# Matching a wanted minimum direct gap within crystals that contain selenium

The task is to find which of 13 crystals that contain selenium reaches a minimum direct gap of 1.48 eV ±0.05 eV. Candidates are run one by one with PBEsol in FLEUR. The crystal structures used here were relaxed with PBE first.

The mean atomic mass is already known for each candidate:

<table>
<tr><th>candidate</th><th>mean atomic mass (u)</th></tr>
<tr><td>Na3TaSe4 (I-43m)</td><td>70.7</td></tr>
<tr><td>Ge6Te3Se2S (C2/m)</td><td>84.0</td></tr>
<tr><td>ZnCd3Se3S (Pm)</td><td>83.9</td></tr>
<tr><td>Cd2PbSe2S (I-4m2)</td><td>103.7</td></tr>
<tr><td>MgBeSe2 (P6_3mc)</td><td>47.8</td></tr>
<tr><td>Zn4SeS3 (P3m1)</td><td>54.6</td></tr>
<tr><td>SnPb4Te2Se3 (Cm)</td><td>144.0</td></tr>
<tr><td>Zn2SeS (R3m)</td><td>60.4</td></tr>
<tr><td>Zn2TeSe (P-4m2)</td><td>84.3</td></tr>
<tr><td>ZrCdSeC (P3m1)</td><td>73.7</td></tr>
<tr><td>ScZn2CuSe4 (I-42m)</td><td>69.4</td></tr>
<tr><td>Ca2Zn2SeS3 (P3m1)</td><td>48.3</td></tr>
<tr><td>Zn2CdSe3 (P3m1)</td><td>80.0</td></tr>
</table>

The choice uses a trend from earlier results for crystals that contain selenium: where the mean atomic mass is higher, the minimum direct gap is mostly smaller. Cd2PbSe2S goes first and gives a minimum direct gap of 1.00 eV. As the value fell short of the target, ZnCd3Se3S, whose mean atomic mass is lower at 83.9 u, was calculated next and gave 0.53 eV. That went against the rule of thumb: ZnCd3Se3S is further from the target, so more than the mean atomic mass matters. As the value fell short of the target, MgBeSe2, whose mean atomic mass is lower at 47.8 u, was calculated next and gave 2.49 eV. Linear estimate: the target sits at a mean atomic mass near 66.4 u. Of the remaining candidates, ScZn2CuSe4 (69.4 u) is closest, giving 1.33 eV. Fell short. Next, Zn2SeS, whose mean atomic mass is lower at 60.4 u, gives 1.23 eV. Zn2SeS breaks the rule of thumb and moves away from the target. The mean atomic mass isn't everything. As the value fell short of the target, Ca2Zn2SeS3, whose mean atomic mass is lower at 48.3 u, was calculated next and gave 1.48 eV. So this one matches 1.48 eV, and the search ends here.